Calculations with LDA in CP2K are used to find the biaxial strain in the (0001) plane that brings the density of SnSe2 (CdI2 type) to 6.24 g/cm³, within 0.01 g/cm³. Calculations are available only at the following settings: -1, 0, +1 and +2 %.

The search begins at 0 %, with a result of 6.20 g/cm³. The value so far is too low. Since stretching a crystal usually lowers its density, the next run uses -1 %, which gives 6.24 g/cm³. The value falls inside the tolerance around the target, 6.24 g/cm³, and the search ends.